Which of the crystals that contain chromium has the wanted maximum atomic spin moment

Sought is a crystal among 11 crystals that contain chromium whose maximum atomic spin moment lies within 0.1 μB of 3.5 μB. Calculations use PBEsol in VASP, one candidate after another. Earlier calculations give the following values of volume per atom for the candidates.

```
candidate            volume per atom (Å³)
CrWN2 (P-6m2)                       9.120
LaCrO3 (R-3c)                      11.366
CrCdS2 (R3m)                       22.170
CrNiSb (P-62m)                     15.492
CrSnO4 (Cmmm)                      10.819
CrFe2Co2Ni7 (P-4m2)                10.539
Cr2AlCuS6 (R3)                     16.468
CrAgTe2 (P-3m1)                    22.775
BaCrSb2 (I4/mmm)                   28.760
TiCrCN (Cm)                         8.972
ZnCrTe2 (R-3m)                     22.337
```

Guide for the choice: in earlier results for crystals that contain chromium, the maximum atomic spin moment is mostly larger where the volume per atom is larger. For CrFe2Co2Ni7, the first candidate, the calculation gives 2.8 μB. That is too low, so a crystal with a larger volume per atom comes next: CrNiSb, with a volume per atom of 15.492 Å³. It gives 3.1 μB. A straight line through the last two results puts the target at a volume per atom of about 22.096 Å³. Of the crystals left, CrCdS2 comes nearest (22.170 Å³) and gives 3.5 μB. Here the crystal meets the target of 3.5 μB, and no further candidates need checking.